# Search among crystals of space group P1 for a specified value of the effective electron mass

An effective electron mass of 0.628 mₑ, within 0.050 mₑ, is sought among 10 crystals of space group P1. For this purpose, the candidates are calculated individually with GPAW 26.7.0 at the r2SCAN+D3(BJ) level.

The candidates are listed below together with their band gap, taken from earlier calculations.

```json
[
  {"candidate": "Na6B2Se5S", "band gap (eV)": 2.5},
  {"candidate": "H2SeO3", "band gap (eV)": 4.8},
  {"candidate": "GeSn3Se4S4", "band gap (eV)": 1.9},
  {"candidate": "In4SeS3", "band gap (eV)": 1.5},
  {"candidate": "H2SO3", "band gap (eV)": 5.8},
  {"candidate": "Ge3SnSe4S4", "band gap (eV)": 1.8},
  {"candidate": "Se5S", "band gap (eV)": 1.2},
  {"candidate": "GaIn2Se3", "band gap (eV)": 1.0},
  {"candidate": "Be4I5Br3", "band gap (eV)": 4.7},
  {"candidate": "TeH2O3", "band gap (eV)": 3.9}
]
```

Candidates were chosen with reference to earlier results for crystals of space group P1, which show that a larger band gap mostly goes with a larger effective electron mass.

1. A first calculation is performed for In4SeS3 and yields an effective electron mass of 0.305 mₑ.
2. With the result below the target, Na6B2Se5S is selected next for its larger band gap of 2.5 eV. This yields 1.486 mₑ.
3. A straight line through the last two results places the target at a band gap of about 1.8 eV. Of the remaining candidates, Ge3SnSe4S4 (1.8 eV) comes closest and gives 0.641 mₑ.

This crystal is thus the one sought, and no further candidates were calculated. In total, three runs were made.